The task is to find, among 8 crystals of space group Fm-3m, a crystal whose volume per atom is 12.9 Å³ to within 0.3 Å³. The volume per atom is computed with PBE+U in VASP 6.6.1, one crystal after another.

The following table gives the known mean atomic mass of each candidate.

```
candidate	mean atomic mass (u)
Ba2VMnO6	47.7
Eu6Zn23Si	81.5
Gd6Al16Ir7	93.8
Ca2HfMnO6	41.0
Sr2HoVO6	48.7
Cs2GdAgCl6	74.4
MnIr3O4F6	57.8
MnCd6O8	57.2
```

Earlier results for crystals of space group Fm-3m show that those with a higher mean atomic mass mostly have a larger volume per atom. We use this to decide which candidate to try next.

The first candidate is Gd6Al16Ir7, and its volume per atom comes out as 17.6 Å³. The value exceeds the target. Next is Cs2GdAgCl6, with a lower mean atomic mass, namely 74.4 u. The calculation gives 32.4 Å³. Here the trend breaks down: Cs2GdAgCl6 ends up further from the target. We keep in mind that the mean atomic mass is only a rough guide and continue. To bring the value down, I go to a crystal with a lower mean atomic mass: Ca2HfMnO6 (41.0 u). It gives 12.1 Å³. Drawing a straight line through the last two results, we expect the target at a mean atomic mass of roughly 42.3 u. We take Ba2VMnO6 (47.7 u) and obtain 12.9 Å³. This crystal matches the target of 12.9 Å³, and the search ends after four runs.